The aim is to find the pressure that gives Cs2O (R-3m) a lattice parameter c of 20.607 Å, to within 0.090 Å. Runs with PET-OMat-S in UPET settle the question. Runs are available only at the following settings: 0, 0.5, 1 and 1.5 GPa.

A first run at 0 GPa yields 20.764 Å. Going to 0.5 GPa is the natural next step, because the value is too high and pressure usually shortens the lattice parameters. The run at 0.5 GPa gives 20.328 Å. Between 0 GPa and 0.5 GPa there is no available setting, and neither of them comes within the tolerance of the target. The target, 20.607 Å, still lies between their two results. The closer of the pair is 0 GPa, at 20.764 Å, and a straight-line estimate places the target at about 0.18 GPa.